For IrRu (P4/mmm), we look for the shear strain between [001] and [110] that brings the mean nearest-neighbour distance to 2.705 Å, within 0.001 Å. The runs are done with PBE in Quantum ESPRESSO 7.5. Runs can only be done at 0, +0.75, +1.5 and +2.25 %. Nothing in between is available.

Starting at 0 %, the calculation returns 2.710 Å.
With the first run at an extreme setting giving too high a value, there was only one way to go, and +1.5 % was run next, giving 2.694 Å.
A straight line through the two latest runs crosses the target at about +0.47 %. The run at +0.75 %, nearest to this, gives 2.704 Å.
This lies within the tolerance, and the search ends.